We want the density of TiWTe2Se2 (P-6m2) to come to 7.41 g/cm³, give or take 0.01 g/cm³, by changing the biaxial strain in the (0001) plane. Each run is a calculation with rev-vdW-DF2 in Quantum ESPRESSO. Only the following settings are available for runs: 0, +0.5, +1 and +1.5 %.

A first calculation at 0 % yields 7.55 g/cm³. Our current result is too high. We know that stretching a crystal usually lowers its density, and this tells us to move to +1 %. There the value is 7.45 g/cm³. From a straight line through the last two points we estimate +1.40 %. The closest setting available is +1.5 %, giving 7.40 g/cm³. We have reached the target of 7.41 g/cm³ within the tolerance, which ends the search.

The following table gathers each run mentioned above, arranged in the order in which it was made.

| strain (%) | density (g/cm³) |
|---|---|
| 0 | 7.55 |
| 1 | 7.45 |
| 1.5 | 7.40 |